# Finding a target band gap among crystals that contain nitrogen

Which of 10 crystals that contain nitrogen has a band gap of 3.72 eV, within 0.20 eV? The band gap is calculated with r2SCAN+D4 in the unnamed code, one candidate at a time. The table below lists the mean atomic mass of each candidate, which is already known.

\begin{tabular}{lrr}
\hline
candidate & structure & mean atomic mass (u) \\
\hline
CsNO3 & Pmmn & 39.0 \\
GdN & rock salt & 85.6 \\
Si3N4 & P6\_3/m & 20.0 \\
Cu3N & ReO3 type & 51.2 \\
TaN & P-62m & 97.5 \\
P3N5 & C2/c & 20.4 \\
LuN & rock salt & 94.5 \\
NH4Br & P4/nmm & 16.3 \\
InN & wurtzite & 64.4 \\
LaN & rock salt & 76.5 \\
\hline
\end{tabular}

Among crystals that contain nitrogen, earlier results show that a higher mean atomic mass mostly goes with a smaller band gap, and the choice follows this. A first calculation, for LaN, returns 0.16 eV. With the value too low, P3N5 is tried next for its lower mean atomic mass of 20.4 u. Result: 4.17 eV. With the value too high, CsNO3 is tried next for its higher mean atomic mass of 39.0 u. Result: 3.72 eV. That matches the target of 3.72 eV, so this is the crystal the search was looking for. Total: three runs.